## Screening crystals of space group Pm that contain nitrogen for a target band gap

Goal: find which of 16 crystals of space group Pm that contain nitrogen has a band gap of 0.742 eV, within 0.100 eV. We calculate the band gap one candidate at a time with r2SCAN in VASP 6.6.1. Before these calculations, another method, PBEsol, relaxes the crystal structures. The mean atomic mass is already known for every candidate:

\begin{tabular}{lr}
\hline
candidate & mean atomic mass (u) \\
\hline
Hf3Ti2WN6 & 74.9 \\
B8PN7 & 13.5 \\
Y2Sc3Al2InN8 & 37.1 \\
MgZn2Al2Si3N8 & 25.3 \\
AlIn2SbN2 & 67.7 \\
Hf3Si3N8 & 52.3 \\
Sc2Al3B3N8 & 19.7 \\
HfSi5N8 & 30.8 \\
ScAlN2 & 25.0 \\
Ge2SnN4 & 45.7 \\
Zr4HfVN6 & 56.5 \\
Au2SeC2SN2 & 69.6 \\
Mg2ZnAl2Si3N8 & 22.8 \\
Zr3Si3N8 & 33.6 \\
SiGePbN4 & 52.0 \\
ZrNb3CN3 & 53.0 \\
\hline
\end{tabular}

Within crystals of space group Pm that contain nitrogen, earlier results show that a higher mean atomic mass mostly means a smaller band gap. The search relies on this rule for these crystals only.

We begin the search at Mg2ZnAl2Si3N8, which yields 2.604 eV.

The result lies above the target. Next is ZrNb3CN3, whose mean atomic mass is higher (53.0 u), and it yields 0.000 eV.

We fit a straight line to the last two results and find a mean atomic mass of about 44.4 u. Among the rest, Ge2SnN4 (45.7 u) is nearest. It gives 1.543 eV.

From the last two results, a straight line places the target at a mean atomic mass of about 49.5 u. SiGePbN4, with 52.0 u, lies closest and yields 0.760 eV.

That matches 0.742 eV, and the search ends with this crystal after four runs.